### A search of crystals of space group I4/m that contain tungsten for a given transverse speed of sound

Given 8 crystals of space group I4/m that contain tungsten, we look for one whose transverse speed of sound equals 1.8 km/s within 0.1 km/s, calculating candidates one by one with PET-OMat-S in UPET 0.3.1. The mean atomic mass is already known for each candidate:

```
candidate  mean atomic mass (u)
Au4W                      194.3
Cu4W                       87.6
Ni4W                       83.7
Fe4W                       81.4
Pt4W                      192.8
Co4W                       83.9
Li4WO4                     30.6
Ba2CuWSe6                  99.6
```

In earlier results for crystals of space group I4/m that contain tungsten, crystals with a higher mean atomic mass mostly have a lower transverse speed of sound. This rule, which applies to crystals of space group I4/m that contain tungsten, directs the search.

The first candidate is Ba2CuWSe6. Its transverse speed of sound comes out as 1.4 km/s. This is too low, so a crystal with a lower mean atomic mass is tried next: Fe4W, whose mean atomic mass is 81.4 u. It gives 2.6 km/s. From the last two results, a linear estimate gives a mean atomic mass of roughly 93.5 u. Among the candidates left, Cu4W is nearest with 87.6 u. The result is 1.7 km/s. This is the required crystal. The search took three runs.